## Crystals of space group Cm with a prescribed transverse speed of sound

Which of the 11 crystals of space group Cm has a transverse speed of sound of 2.50 km/s, within 0.08 km/s, is found by calculating candidates in turn with MACE-MPA-0 in MACE 0.3.16. The mean atomic mass is already known for each candidate and is listed below.

```
candidate     mean atomic mass (u)
GaIn5SbAs5                   95.02
Zn3Be3TeSe5                  62.14
Zr3Ti3MoN7                   43.66
CoPd2Pt                     116.71
Al3GaInAs3P2                 55.22
AlGaCd3SnO8                  48.62
Al5Ni2Cu2Ir                  57.16
Tl3AsSe2S                   125.44
ZrHfTi2Si8                   49.18
Mg2Zn5CdO8                   38.49
GdGa2InO6                    50.75
```

Earlier results for crystals of space group Cm show that those with a higher mean atomic mass mostly have a lower transverse speed of sound. This guides the choice of the next candidate. We start with GaIn5SbAs5. The result is 2.04 km/s. The last result is too low, so the next candidate has a lower mean atomic mass: Zn3Be3TeSe5, with 62.14 u. It gives 2.55 km/s. The result is within the tolerance, so this is the crystal that was looked for.